The aim is to find the share of O replaced by N at which the lattice parameter b of Ta2O5 (Cmmm) reaches 13.1484 Å, within 0.0005 Å. Calculations with PBE in VASP 6.6.1 are used to answer this. The choice is limited to 0, 5, 10 and 20 %, because runs were possible only at these settings.

At 20 %, the first calculation gives 13.2474 Å. With the first run at the limit of the range and its value too high, only the settings on the far side were left to try. 10 % came next and gave 13.1550 Å. The direction was right, but the step was too small. A run further on, at 5 %, gives 13.1493 Å. This moved toward the target without reaching it, so we go further to 0 %, which gives 13.1481 Å. This is within the tolerance, so the search ended after four runs. If the runs are interpolated, the setting for exactly 13.1484 Å is about 1.25 %.